The aim is a transverse strain of −0.487 % for In6Se7 (P2_1/m), within 0.050 %, and the setting to vary is the strain along [010] under uniaxial stress. Each run is a PBEsol calculation in VASP. Keep in mind that the only settings I am able to compute are -1.6, -0.8, +0.8 and +1.6 %.

I begin at −1.6 %, which gives 0.495 %. The current result is too high. I use the fact that a crystal that is stretched in one direction usually shrinks across it, so +0.8 % is the natural next step. It gives −0.254 %. A linear estimate based on the last two runs points to about +1.55 %. At +1.6 %, the nearest available setting, the result is −0.501 %. That meets the target −0.487 % within the tolerance, and I stop.